Among 8 crystals that contain lanthanum, I searched for one whose volume per atom is 12.68 Å³ to within 0.70 Å³. Each candidate was calculated separately with SevenNet-l3i5 in SevenNet. Below, each candidate is shown with its mean atomic mass, known in advance.

| candidate | mean atomic mass (u) |
|---|---|
| La2AlPtSn2 (Imm2) | 122.9 |
| La5Ge3 (P6_3/mcm) | 114.1 |
| La5Sn3 (P6_3/mcm) | 131.3 |
| LaNbSi2O8 (I-4m2) | 34.7 |
| La2CuO4 (Cmce) | 57.9 |
| LaAsO4 (Cmc2_1) | 46.3 |
| LaYO3 (P2/m) | 55.2 |
| LaSc2S3 (Immm) | 54.2 |

I guide the choice by a trend seen in earlier results for crystals that contain lanthanum: those with a higher mean atomic mass mostly have a larger volume per atom.

1. Starting candidate: La2CuO4, result 13.96 Å³.
2. Since the value exceeds the target, I took LaSc2S3, whose mean atomic mass is lower at 54.2 u. The result was 20.28 Å³.
3. For LaSc2S3 the value moved the wrong way, so the mean atomic mass is only a rough guide. The search continued. To bring the value down, I picked LaNbSi2O8, with a lower mean atomic mass (34.7 u), and got 12.14 Å³.

This is the crystal the search was meant to find, and no further candidates need checking.